For CoNi6PtSi8 (Pm), the question is which biaxial strain in the (001) plane brings the mean nearest-neighbour distance to 2.262 Å within 0.001 Å. Calculations with r2SCAN in VASP were used to find out. For this part of the report, the only settings that could be modelled were -3, -2, -1 and 0 %.

At 0 %, the first calculation gives 2.276 Å. It is known that stretching a crystal usually moves its atoms apart. As the result up to this point was too high, this pointed towards −2 %, which gave 2.267 Å. A straight line through the last two runs reaches the target at about −3.1 %. The nearest available setting is −3 %, which gives 2.263 Å. This is close enough to 2.262 Å to meet the tolerance, and so the search ended.